### Searching crystals that contain manganese for a target Fermi velocity

Search among 13 crystals that contain manganese for a Fermi velocity of 3.768 ×10⁵ m/s within 0.100 ×10⁵ m/s, calculating one candidate at a time with PBEsol in Quantum ESPRESSO. The table gives the mean nearest-neighbour distance of each candidate, taken from earlier calculations.

| candidate | mean nearest-neighbour distance (Å) |
|---|---|
| Mn2FeCo (Immm) | 2.399 |
| MnNiPt (P3m1) | 2.513 |
| MnPt (CsCl type) | 2.663 |
| Mn2GaRh (P4/mmm) | 2.596 |
| MgMn (CsCl type) | 2.771 |
| Ti2MnIr (P4/mmm) | 2.574 |
| MnNiAgGe (F-43m) | 2.621 |
| MnNi2Sb (Heusler) | 2.584 |
| BaMnAu2 (P4/mmm) | 2.924 |
| Mn3N (P-6m2) | 2.051 |
| Mn2SeS (P3m1) | 2.429 |
| MnFe (CsCl type) | 2.402 |
| MnFeNi2 (Pmmm) | 2.461 |

Among crystals that contain manganese, a larger mean nearest-neighbour distance has mostly gone with a higher Fermi velocity in earlier results. The choice follows this.

1. Mn2SeS first: 1.704 ×10⁵ m/s.
2. That is too low, so the next candidate has a larger mean nearest-neighbour distance: MgMn, with 2.771 Å. It gives 3.777 ×10⁵ m/s.

This crystal lies within tolerance of the target, and the search is complete.